### Matching a chosen minimum optical phonon frequency within crystals that contain copper

One at a time, 8 crystals that contain copper are calculated with PET-OMat-S in UPET 0.3.1 until one has a minimum optical phonon frequency of 104.20 cm⁻¹, within 3.00 cm⁻¹. The table lists the bulk modulus for each candidate, taken from earlier calculations.

<table>
<tr><th>candidate</th><th>structure</th><th>bulk modulus (GPa)</th></tr>
<tr><td>Cu2BiSb</td><td>P-6m2</td><td>72</td></tr>
<tr><td>GaCuHg2Te4</td><td>I-4</td><td>40</td></tr>
<tr><td>CuPtIr</td><td>half-Heusler</td><td>192</td></tr>
<tr><td>AlCuAg</td><td>I4mm</td><td>107</td></tr>
<tr><td>CuAuSb</td><td>Pmm2</td><td>91</td></tr>
<tr><td>NiCu2Ru</td><td>Cm</td><td>184</td></tr>
<tr><td>CuAgPtSn</td><td>F-43m</td><td>121</td></tr>
<tr><td>Li3Cu5</td><td>P3m1</td><td>71</td></tr>
</table>

Among crystals that contain copper, a higher bulk modulus has mostly gone with a higher minimum optical phonon frequency in earlier results. The search uses this as a guide, within crystals that contain copper. For CuAuSb, the first candidate, the minimum optical phonon frequency is 17.28 cm⁻¹. That is too low, so next comes a crystal with a higher bulk modulus: CuPtIr, at 192 GPa. It gives 102.61 cm⁻¹. This is the crystal that was looked for, so the search ends here.